The minimum direct gap of crystals of space group I-4m2: locating a target value

Which of the 11 crystals of space group I-4m2 has a minimum direct gap of 2.083 eV? A result within 0.100 eV is accepted, and the minimum direct gap is obtained for each candidate separately from r2SCAN calculations in VASP. The crystal structures had been relaxed with PBE before these calculations were made.

For all candidates, the mean atomic mass is known in advance. The values are as follows.

| candidate | mean atomic mass (u) |
|---|---|
| HfGeO4 | 52.5 |
| AlGa2SbAs2 | 73.0 |
| In5AsP4 | 77.3 |
| Si4GeC5 | 24.5 |
| Zr2SiSnO8 | 38.1 |
| Sc2AlN3 | 26.5 |
| Y2GeS4 | 54.1 |
| ZrGeO4 | 38.0 |
| Zn2CdS3 | 56.6 |
| Mg5Te2S3 | 47.3 |
| ScSnSe2I | 89.7 |

Among crystals of space group I-4m2, a higher mean atomic mass has mostly been found to go with a smaller minimum direct gap. The choice of candidates is guided accordingly.

The search is begun with Zr2SiSnO8, for which 3.965 eV is obtained.

As the result is too high, AlGa2SbAs2 is taken next, its mean atomic mass of 73.0 u being higher. The calculation gives 0.520 eV.

From a linear estimate based on the last two results, the target should be met at a mean atomic mass near 57.2 u. The closest candidate left is Zn2CdS3, with 56.6 u, for which 2.031 eV is obtained.

The search is concluded here, as this crystal gives the required value.